My question here is which of 9 single layers that contain arsenic reaches a minimum direct gap of 0.88 eV, with a tolerance of 0.06 eV. I answered it by calculating candidates one after another with rev-vdW-DF2 in VASP. I begin with the mean nearest-neighbour distance of the candidates, known from earlier calculations and given in the table below.

```
candidate      mean nearest-neighbour distance (Å)
SiPbSbAs                                    2.5320
Ge3SnAsS2Cl                                 2.4812
AsN                                         1.9073
TiAsI                                       2.6337
Ti2Tl2AsPSe10                               2.4391
As2S3                                       2.2903
AsPO4                                       1.5945
TiZnAs2S8                                   2.2250
PtAsF                                       2.3538
```

Earlier results for single layers that contain arsenic show that those with a larger mean nearest-neighbour distance mostly have a smaller minimum direct gap. I use this to guide the choice of the next candidate. The search starts with As2S3. Its minimum direct gap is 2.18 eV. The result is above the target. Moving to a larger mean nearest-neighbour distance, I took SiPbSbAs, at 2.5320 Å, which gives 0.88 eV. The search is over: this is the crystal that meets the target of 0.88 eV.